The task is to find, among 10 crystals of space group Imm2, a crystal with a Debye temperature of 230.59 K, to within 7.00 K, calculating one candidate at a time with MACE-MPA-0 in MACE.

Each candidate's mean nearest-neighbour distance is already known from earlier calculations, and the table below lists them:

| candidate | mean nearest-neighbour distance (Å) |
|---|---|
| CoNiIrSi6 | 2.34 |
| Zn7SeS6 | 2.37 |
| Mg2Zn2CdS5 | 2.43 |
| Zn6CdO7 | 2.02 |
| Mg2Zn2CdTe5 | 2.76 |
| Al3P2N | 2.08 |
| Si2Ge3Sn | 2.45 |
| TaReTe2S2 | 2.52 |
| In3As2P | 2.61 |
| Mg2Zn2CdSe5 | 2.56 |

Among earlier results for crystals of space group Imm2, those with a larger mean nearest-neighbour distance mostly have a lower Debye temperature, so that is what guides the choice here.

1. Beginning with Zn7SeS6, we get a Debye temperature of 327.25 K.
2. The result is too high, so a crystal with a larger mean nearest-neighbour distance comes next: Mg2Zn2CdSe5, with a mean nearest-neighbour distance of 2.56 Å. It gives 234.81 K.

So this is the crystal we were looking for.